Solution: choosing the share of Ge replaced by Si that gives Ge3N4 (P6_3/m) its wanted band gap

Sought is the share of Ge replaced by Si that brings the band gap of Ge3N4 (P6_3/m) to 4.586 eV, to within 0.200 eV, as calculated with HSE06@PBE in GPAW. All structures come from an earlier relaxation with PBE, a different method. Runs can be done only at 0, 33.3, 66.7, 83.3 and 100 %.

At 0 %, the first run gives 3.261 eV. Result of the first run: too low, at an extreme setting. That leaves the settings on one side only. Next: 33.3 %, which gives 4.107 eV. The straight line through the last two points meets the target near 52 %. Next, then, is 66.7 %, with 4.973 eV. As the target of 4.586 eV sits between the results of the neighbouring settings 33.3 % and 66.7 % and neither is within the tolerance, no setting fits. 66.7 % is the closer of the two, at 4.973 eV. Drawing a straight line between the two results, the target would be met at about 52 %.